The pressure is sought at which the volume per atom of GaSb (zinc blende) reaches 23.8 Å³, within 0.4 Å³. This is answered by calculations with r2SCAN in the unnamed code. Calculations can be carried out at -2, -1, 0, 0.9, 2.1, 4.5, 9, 15, 22.5 and 30 GPa, and at no other settings.

First, 4.5 GPa is tried. It gives 26.9 Å³. The present value is too high. The side to search is set by a known relation: pressure lowers the volume per atom. Accordingly 15 GPa is used. It yields 24.0 Å³. The result is close enough to 23.8 Å³, and the search is complete.